Which of the crystals of space group I4/mmm that contain oxygen reaches a target mean nearest-neighbour distance

Among 8 crystals of space group I4/mmm that contain oxygen, we look for one with a mean nearest-neighbour distance of 2.143 Å, within 0.010 Å, calculating each candidate separately with r2SCAN in VASP 6.6.1.

The known values of the mean atomic mass for all candidates are as follows.

```json
[
  {"candidate": "La2SbO2", "mean atomic mass (u)": 86},
  {"candidate": "Ce2CuO4", "mean atomic mass (u)": 58},
  {"candidate": "Zr2N2O", "mean atomic mass (u)": 45},
  {"candidate": "La4Ni3O8", "mean atomic mass (u)": 57},
  {"candidate": "La2PdO4", "mean atomic mass (u)": 64},
  {"candidate": "Ti2N2O", "mean atomic mass (u)": 28},
  {"candidate": "Ba3Zr2O7", "mean atomic mass (u)": 59},
  {"candidate": "Hf2N2O", "mean atomic mass (u)": 80}
]
```

Within crystals of space group I4/mmm that contain oxygen, those with a higher mean atomic mass have mostly shown a larger mean nearest-neighbour distance in earlier results, and this guides the search.

First in line is La2PdO4, with a calculated value of 2.234 Å. Since the value is too high, we turn to La4Ni3O8, with a lower mean atomic mass of 57 u. The result is 2.143 Å. With this result, the search has found its crystal after two runs.